Calculations with PBEsol in Quantum ESPRESSO are used to find the pressure at which HgF2 (fluorite) attains a density of 10.1 g/cm³, to within 0.1 g/cm³. Runs can be carried out at 0, 2.5, 5 and 10 GPa, and at no other setting.

The search begins at 0 GPa, where the result is 9.3 g/cm³.
Physical reasoning fixes the next step. The present value is too low, and pressure raises the density, so the search continues with 2.5 GPa, giving 9.5 g/cm³.
The last two runs, joined by a straight line, point to roughly 10.0 GPa. At 10 GPa, the closest setting that can be used, the result is 10.1 g/cm³.
With the result inside the tolerance, the search is complete after three runs.